**Which of the crystals that contain selenium has the desired volume per atom?**

Among 13 crystals that contain selenium, I looked for one with a volume per atom of 25.5 Å³ (within 0.4 Å³), calculating candidates one by one with PBE+D4 in the unnamed plane-wave code. For guidance, the table gives the known mean atomic mass of every candidate.

| candidate | mean atomic mass (u) |
|---|---|
| Cd2TeSe (R3m) | 107.85 |
| Al2TeSe (R3m) | 65.13 |
| KLiSe (P4/nmm) | 41.67 |
| Ga2TeSe (R3m) | 86.50 |
| Zn2TeSe (R3m) | 84.33 |
| Na2Se (P6_3/mmc) | 41.65 |
| In4TeSe2S (P3m1) | 97.11 |
| Hg2TeSe (R3m) | 151.94 |
| Sb2Se3 (Pnma) | 96.09 |
| GaSe (P6_3mc) | 74.35 |
| As2Se3 (C2/m) | 77.35 |
| In2TeSe (R3m) | 109.05 |
| As2SeS2 (Cm) | 58.59 |

For crystals that contain selenium, previous results indicate that the mean atomic mass and the volume per atom tend to rise together: where the mean atomic mass is higher, the volume per atom is mostly larger as well. This informs the order of candidates.

1. Starting with As2Se3, the result is 22.9 Å³.
2. Too low, so In4TeSe2S was next, as its mean atomic mass of 97.11 u is higher. The result was 30.0 Å³.
3. A linear estimate from the last two points places the target near a mean atomic mass of 84.59 u. The closest remaining candidate is Zn2TeSe, at 84.33 u, which yielded 25.4 Å³.

This crystal is therefore the one that was sought.